Find the pressure at which BaSrTi2O6 (P4/mmm) has a mean nearest-neighbour distance of 2.1198 Å, within 0.0010 Å. The runs use rigid-ion Morse in LAMMPS. Only the settings 0, 1.5, 3 and 6 GPa can be used for runs.

A first run at 0 GPa yields 2.1435 Å. With the value too high and given that pressure usually brings the atoms closer together, the search moves to 1.5 GPa. Result: 2.1371 Å. Drawing a straight line through the last two points puts the target near 5.6 GPa. We run the nearest setting, 6 GPa, and get 2.1195 Å. This is within the tolerance, and the search stops here, after three runs.